We want to find the biaxial strain in the (0001) plane at which SiO2 (P6_222) has a strain normal to the plane of -2.44 %, give or take 0.20 %. To get there, we run PBE in Quantum ESPRESSO. We can only run it at -2, -1, +1 and +2 %, so those are the settings to pick from.

We start at +1 % and get -1.19 %. The value so far is too high, and we know that a crystal that is stretched in a plane usually gets thinner across it. That points us to +2 %, which gives -2.40 %. This result meets the target within the tolerance, and with two runs made, we're finished.